At which pressure does the mean nearest-neighbour distance of CaHfO3 (cubic perovskite) reach 2.213 Å, within 0.002 Å? We answer this with PBE calculations in GPAW. We can run the calculations only at 0, 2, 4, 6 and 8 GPa.

Starting at 0 GPa, we obtain 2.231 Å. The current value is too high. Physics tells us that pressure usually brings the atoms closer together. On that basis we pick 2 GPa next and get 2.222 Å.

From the last two runs, a linear estimate gives about 4.0 GPa. The nearest setting we can use is 4 GPa, and it gives 2.214 Å. This meets the target of 2.213 Å within the tolerance, which ends the search after three runs.

All runs from this page appear in the following table in the order in which they were made.

| pressure (GPa) | mean nearest-neighbour distance (Å) |
|---|---|
| 0 | 2.231 |
| 2 | 2.222 |
| 4 | 2.214 |